For NbMoN2 (Pmm2), which biaxial strain in the (001) plane gives a density of 9.06 g/cm³, to within 0.02 g/cm³? Calculations with PBEsol, run in VASP 6.6.1, will tell us. Calculations can only be run at the following settings: -3.6, -2.4, -1.2 and 0 %.

We start at 0 %, which gives 8.77 g/cm³. At this stage the value is too low. We know that stretching a crystal usually lowers its density, so we move to -2.4 % and obtain 9.07 g/cm³. As this falls within the tolerance, we stop the search, having made two runs in total. If we interpolate between the runs, exactly 9.06 g/cm³ corresponds to about -2.32 %.